Problem: at which strain along [001] under uniaxial stress does the volume per atom of ScN (rock salt) reach 11.430 Å³, within 0.010 Å³? Calculations with r2SCAN in VASP answer this. Admissible settings: -1, 0, +1 and +2 %. No intermediate values can be computed.

Starting at 0 % gives 11.466 Å³. The current result is too high. It is known that stretching a crystal usually gives it more volume. The search therefore moves to -1 %, which yields 11.400 Å³. Between -1 % and 0 % there is no further setting, and the target 11.430 Å³ falls between their results. Neither is within the tolerance. The best available setting is -1 %, which gives 11.400 Å³. Interpolating linearly gives an estimate of about -0.5 %.